# Searching crystals that contain barium for a target mean nearest-neighbour distance

We look for a crystal among 14 crystals that contain barium whose mean nearest-neighbour distance is 1.5179 Å, to within 0.0400 Å. Candidates are calculated one by one with PBEsol in VASP 6.6.1.

The following table lists the known mean atomic mass of each candidate.

| candidate | mean atomic mass (u) |
|---|---|
| BaCo3O4 (Cmmm) | 47 |
| Ba2NbPbO6 (P4/mmm) | 67 |
| Ba2CdB6O12 (R-3) | 31 |
| Ba2Sr2Zr3HfO12 (P4mm) | 55 |
| BaS2 (C2/c) | 67 |
| BaSrZr2O6 (P-6m2) | 50 |
| BaTiSO2 (Pmm2) | 50 |
| Ba2FeTe3 (P-6) | 119 |
| BaHfS3 (I4/mcm) | 82 |
| CsBaNa4 (P-6m2) | 60 |
| Ba3Ru2SnO9 (P-3m1) | 58 |
| BaSi2 (R-3m) | 64 |
| Ba2CoSi2O7 (P-42_1m) | 42 |
| BaSr2Ti3O9 (P4/mmm) | 40 |

Among crystals that contain barium, a higher mean atomic mass has mostly gone with a larger mean nearest-neighbour distance in earlier results. We use this to pick the next candidate. The search begins with BaTiSO2, and the result is 2.1692 Å. The result lies above the target, so the search moves to a lower mean atomic mass. Ba2CdB6O12, at 31 u, gives 1.5347 Å. The search therefore ends with this crystal.